Which of 14 crystals that contain aluminium has a band gap of 3.39 eV, within 0.10 eV? We answer this by calculating the band gap of one candidate after another with PBE+D3 in CP2K. All structures used here were relaxed beforehand with PBEsol. Below, each candidate is listed with its known mean atomic mass.

| candidate | structure | mean atomic mass (u) |
|---|---|---|
| Ga3AlN4 | Cm | 37 |
| Al2GaInP4 | Amm2 | 45 |
| AlGa7As8 | P-4m2 | 70 |
| Al2GaIn3N6 | Cm | 46 |
| LaAl2BiO6 | R3 | 50 |
| Al3BN4 | P-43m | 18 |
| GaAl3N4 | P-43m | 26 |
| AlGaSbAs | P3m1 | 73 |
| Mg2AlTlCl8 | Cmmm | 47 |
| Al2GaInN4 | P4/mmm | 37 |
| Al3As2P | Cc | 44 |
| CaLiAlF6 | P312 | 21 |
| Al2Ga2B3As7 | I-4m2 | 54 |
| AlGa2As3 | P3m1 | 65 |

Earlier results for crystals that contain aluminium show that those with a higher mean atomic mass mostly have a smaller band gap. This guides the choice of candidates.

1. LaAl2BiO6 is calculated first and gives a band gap of 3.01 eV.
2. The value is too low. We therefore turn to Mg2AlTlCl8, whose mean atomic mass is lower at 47 u, and obtain 3.22 eV.
3. To raise the result, we select Al2GaIn3N6, with a lower mean atomic mass of 46 u. Its value is 0.70 eV.
4. With Al2GaIn3N6, the result departs further from the target, contrary to expectation. Factors other than the mean atomic mass therefore matter, and we continue. Being below the target, the result calls for a lower mean atomic mass. The next candidate, GaAl3N4 at 26 u, gives 3.46 eV.

This crystal is therefore the one sought, found after four runs.